Change in volume per atom of Li2AuSn (F-43m) as a function of pressure

The aim is to find the pressure at which the change in volume per atom of Li2AuSn (F-43m) reaches -3.39 %, within 0.20 %. This is determined by calculations with PBEsol+D3(BJ) in VASP 6.6.1. The set of admissible settings is restricted to 1.5, 3, 4.5 and 6 GPa.

The first run, at 1.5 GPa, gives -1.84 %. At the extreme setting used first, the computed value is too high. The remaining settings lie on a single side, and 3 GPa is taken next. It gives -3.46 %.

As this lies within the tolerance, the search terminates here. The setting at which the value would equal -3.39 % exactly is, by interpolation, about 2.94 GPa.